We want the share of Mg replaced by Zn at which MgO (rock salt) has a static permittivity of 28.01, to within 2.00. To find it we run PBE in Quantum ESPRESSO at several settings. Calculations can be done at 0, 25, 50, 75 and 100 %, and at no other setting.

Our first setting is 0 %. It gives 10.93. Because the first run already used an extreme setting and its value was too low, the search can only move in one direction. We tried 50 % next, which gives 18.45. The value moved toward the target but did not reach it, so we push on to 75 %. The result is 24.29. Fitting a straight line to the last two runs gives an estimate of about 91 %. We take 100 %, as close as we can get, and obtain 32.21. The search ends without a match. The target of 28.01 lies between the results for 75 % and 100 %, which are neighbouring settings, but neither result is within the tolerance. The closer one is 75 %, with 24.29. A straight line between the two results reaches the target at about 87 %.

The table below collects every run mentioned so far, kept in the order it was carried out.

| share replaced (%) | static relative permittivity |
|---|---|
| 0 | 10.93 |
| 50 | 18.45 |
| 75 | 24.29 |
| 100 | 32.21 |